This search goes through 13 crystals of space group F-43m to find one with a volume per atom of 23.9 Å³, within 0.5 Å³. The volume per atom is calculated for one candidate at a time, using PET-OMat-S in UPET 0.3.1. We already have the mean atomic mass for each candidate, so we list it here:

| candidate | mean atomic mass (u) |
|---|---|
| LiCoNiGe | 49.30 |
| CdAu5 | 182.88 |
| CaRuPbBiO6 | 65.33 |
| YMgAuPb | 129.35 |
| Cr4GaS8 | 41.09 |
| CsKNaAlH6 | 22.80 |
| LiScCo4Se8 | 65.67 |
| GaAlAs2 | 61.64 |
| CsRbSnCl6 | 61.09 |
| Li2GaRh | 46.63 |
| Ta4InTe4Se4 | 128.07 |
| ErYCdHg | 142.29 |
| Li5BiO | 37.10 |

Among crystals of space group F-43m, a higher mean atomic mass has mostly gone together with a larger volume per atom in earlier results, which helps guide the choice here.

Our first calculation is for LiCoNiGe. The result is 11.2 Å³.

That is too low, so we pick a crystal with a higher mean atomic mass next: ErYCdHg, whose mean atomic mass is 142.29 u. It gives 25.7 Å³.

From the last two results, a straight line suggests a mean atomic mass of about 130.75 u. Among the remaining crystals, YMgAuPb with 129.35 u is closest. It gives 23.7 Å³.

So this crystal matches within the tolerance, and the search stops here.